Here the question is which of 11 crystals of four elements reaches a Young's modulus of 188 GPa within 6 GPa, answered by calculating one candidate at a time with PET-OMat-S in UPET.

From earlier calculations, the mean nearest-neighbour distance is already known for every candidate. These values are collected below.

| candidate | structure | mean nearest-neighbour distance (Å) |
|---|---|---|
| ZnCdHg4S6 | Cm | 2.49 |
| Mn3FeNi7Pt5 | P2 | 2.57 |
| Ti2PdPtGe4 | Pm | 2.60 |
| Cs4NbBiBr12 | R-3m | 2.94 |
| ZrVRuN3 | P-6 | 2.09 |
| Pb6Te2SeS3 | P2/m | 3.08 |
| Ca2TiRuO6 | P4/mmm | 2.10 |
| Al2GaSbP2 | Cm | 2.43 |
| Mg6SbAsP2 | C2/m | 2.62 |
| Ti8Mn4BeOs3 | Pm-3m | 2.62 |
| Ba2TiSnO6 | Amm2 | 2.15 |

Earlier results for crystals of four elements show that those with a larger mean nearest-neighbour distance mostly have a lower Young's modulus. This trend guided the choice of candidates.

1. For Pb6Te2SeS3, the first candidate, the result is 60 GPa.
2. Since the value is below the target, the next choice is Ti2PdPtGe4, whose mean nearest-neighbour distance is smaller at 2.60 Å. The result is 95 GPa.
3. Since the value falls short, a candidate with a smaller mean nearest-neighbour distance comes next. That is Ba2TiSnO6 (2.15 Å), which gives 187 GPa.

The search thus ends with this crystal, which meets the target within the tolerance.